## Which pressure puts the minimum direct gap of LaScAl2O6 (P4/mmm) where I want it

I want to find the pressure at which the minimum direct gap of LaScAl2O6 (P4/mmm) reaches 2.49 eV, within 0.01 eV, using PBE calculations in CP2K 2026.2. I can only run the calculations at 0, 5, 10 and 20 GPa.

First setting tried: 0 GPa. Result: 2.45 eV. My starting point was already at the end of the range, and the result there was too low. That leaves only one direction to go, so the next run was 5 GPa, which gave 2.49 eV. Good enough: the result is within tolerance, and I made two runs in total.